The question here is what biaxial strain in the (001) plane brings the mean nearest-neighbour distance of ZrHf5N6 (C2/m) to 2.2183 Å, within 0.0010 Å. Runs with PBEsol in VASP 6.6.1 are used to find it. Within this data set, results can only be looked up at -3, -2, -1 and 0 %.

A first run is made at 0 %. It gives 2.2296 Å. We know that stretching a crystal usually moves its atoms apart. With the value so far too high, the next run is placed at −2 %. It gives 2.2143 Å. The results at −2 % and 0 % enclose the target. The run at −1 %, between them, gives 2.2217 Å. Between the neighbouring settings −2 % and −1 %, the result passes through the target of 2.2183 Å. Neither of the two results is within the tolerance, however, so no setting is accepted. The closest result comes from −1 % and is 2.2217 Å. A linear estimate places the target at about −1.5 %.